## NaS (P-62m): finding the pressure for a given density

For NaS (P-62m), which pressure gives a density of 2.20 g/cm³, within 0.01 g/cm³? Each run is a PET-OMAD-S calculation in UPET. Only the following settings are available: 0, 0.5, 1 and 2 GPa.

The search begins at 0 GPa, with a result of 2.06 g/cm³. Because pressure raises the density and the current value is too low, the next setting to try is 1 GPa. This yields 2.14 g/cm³. By a linear estimate the target lies near 1.75 GPa. The nearest setting available is 2 GPa. Result: 2.20 g/cm³. The result is close enough to the target 2.20 g/cm³. No further run is needed.

The table lists all runs described above, in the order they were made.

| pressure (GPa) | density (g/cm³) |
|---|---|
| 0 | 2.06 |
| 1 | 2.14 |
| 2 | 2.20 |